Question: at which strain along [0001] under uniaxial stress does the transverse strain of TaN (P-62m) reach -0.21 %, within 0.04 %? I answer it with PBEsol calculations in GPAW 26.7.0. Runs are possible at -1.6, -0.8, +0.8 and +1.6 % only, so I have to work with those points.

At +1.6 % the first run gives -0.35 %. The last result is too low, and a crystal that is stretched in one direction usually shrinks across it. I therefore chose -0.8 % as the next setting. Result: 0.18 %. Taking the last two points as a straight line puts the target at roughly +0.97 %, so I go to +0.8 %, the nearest setting. It gives -0.18 %. The result matches the target of -0.21 % closely enough, so I end the search.